Search over pressure for a target density in HfW2N3 (P-3m1)

Calculations with PBE in VASP 6.6.1 serve to locate the pressure at which HfW2N3 (P-3m1) reaches a density of 15.370 g/cm³, within 0.030 g/cm³. The available settings were limited to 0, 4, 8 and 16 GPa.

With the setting at 0 GPa, the first result is 15.166 g/cm³.

The value so far is too low. Since pressure raises the density, the next setting is 4 GPa, which gives 15.355 g/cm³.

This is within the tolerance, and the search ends after two runs.